Our target is a volume per atom of 19.2 Å³ for GaBAs2 (P-4m2), within 0.1 Å³. We vary the biaxial strain in the (001) plane and calculate each setting with PBE in CP2K. We restrict the search to -2.4, -1.2, 0, +1.2 and +2.4 %, since the setup allows runs at these settings only.

The first run, at 0 %, gives 18.6 Å³. The last run leaves the value too low. It is known that stretching a crystal usually gives it more volume. Accordingly, the next run takes +1.2 %, giving 18.9 Å³. By a linear estimate, the target lies at about +2.4 %. The run at +2.4 %, the nearest available setting, gives 19.2 Å³. That meets the tolerance, and the search for 19.2 Å³ ends here.